The aim was to find the thickness of a film with (001) faces for which MgO (rock salt) has a minimum direct gap of 4.69 eV, to a tolerance of 0.02 eV. Calculations were carried out with HSE06 in VASP. The crystal structures used in these calculations had previously been relaxed with PBE. Runs are available at 4.2, 8.5, 12.7 and 17 Å and at no other settings.

The first calculation, at 8.5 Å, gave 4.89 eV. The value is too high, and one point alone does not indicate the direction of the trend. A second run at 17 Å gave 4.98 eV. Since the change was in the wrong direction, the next run was placed on the other side, at 4.2 Å, which yielded 4.68 eV. The result is within the tolerance, and no further runs were needed. In total the search took three runs.

The table below lists all runs described above in the order in which they were carried out.

| thickness (Å) | minimum direct gap (eV) |
|---|---|
| 8.5 | 4.89 |
| 17 | 4.98 |
| 4.2 | 4.68 |